## Finding the biaxial strain in the (001) plane at which AlAs (zinc blende) reaches a target minimum optical phonon frequency

Here the biaxial strain in the (001) plane is varied until the minimum optical phonon frequency of AlAs (zinc blende) comes to 361.3 cm⁻¹, allowing 0.7 cm⁻¹ either way. Each run is an r2SCAN calculation in VASP. Only the following settings can be run: -1.5, -0.75, +0.75 and +1.5 %.

The first run, at +1.5 %, gives 350.6 cm⁻¹. The first run used a setting at one end of the range, and its value came out too low. That leaves only the settings on one side, so the next run uses -0.75 %. It gives 361.7 cm⁻¹. That falls within the tolerance around the target, which ends the search.